**Finding the biaxial strain in the (0001) plane at which AlB2PN2 (P3m1) reaches a target volume per atom**

In this protocol the biaxial strain in the (0001) plane is varied until the volume per atom of AlB2PN2 (P3m1), calculated with PBEsol in VASP 6.6.1, matches 9.74 Å³ within 0.02 Å³. The setup permits computations at -1.5, -0.75, 0, +0.75 and +1.5 %, and no further settings are included in the series.

The search opens with a run at -0.75 %, which gives 9.39 Å³. As the current result is too low and stretching a crystal usually gives it more volume, the search continues on the side this indicates, with 0 %. That run gives 9.51 Å³. A straight line through the last two runs reaches the target at about +1.44 %. The nearest available setting is +1.5 %, and there the calculation gives 9.74 Å³. The result therefore agrees with the target of 9.74 Å³ within the tolerance, and no further runs are needed.